The task is to identify which of 10 crystals of space group I422 has a maximum zone-centre phonon frequency without LO shift of 323.2 cm⁻¹, within 6.0 cm⁻¹. The maximum zone-centre phonon frequency without LO shift is calculated with PBEsol in the unnamed code, one candidate at a time. The mean nearest-neighbour distance of each candidate is known from earlier calculations and is listed below.

<table>
<tr><th>candidate</th><th>mean nearest-neighbour distance (Å)</th></tr>
<tr><td>KNaAl2Te4</td><td>2.84</td></tr>
<tr><td>KNaGa2Te4</td><td>2.84</td></tr>
<tr><td>SrCaO4</td><td>1.83</td></tr>
<tr><td>Al4CuRh</td><td>2.54</td></tr>
<tr><td>ZnAl4Ni</td><td>2.51</td></tr>
<tr><td>Al4CuIr</td><td>2.54</td></tr>
<tr><td>CuPt4Ir</td><td>2.55</td></tr>
<tr><td>In4CuAg</td><td>2.81</td></tr>
<tr><td>Ga4CuIr</td><td>2.57</td></tr>
<tr><td>Al4CuRu</td><td>2.54</td></tr>
</table>

For crystals of space group I422, earlier results indicate that the maximum zone-centre phonon frequency without LO shift is mostly lower where the mean nearest-neighbour distance is larger. This trend is used to choose the next candidate. Al4CuRh is calculated first. Its maximum zone-centre phonon frequency without LO shift is 354.2 cm⁻¹. This is too high, so a crystal with a larger mean nearest-neighbour distance is taken next. The choice is Ga4CuIr, with a mean nearest-neighbour distance of 2.57 Å, and it gives 285.7 cm⁻¹. Since the result is too low, the search moves to a smaller mean nearest-neighbour distance. The candidate CuPt4Ir, whose mean nearest-neighbour distance is 2.55 Å, gives 321.0 cm⁻¹. Accordingly, this is the crystal sought, and the search is concluded.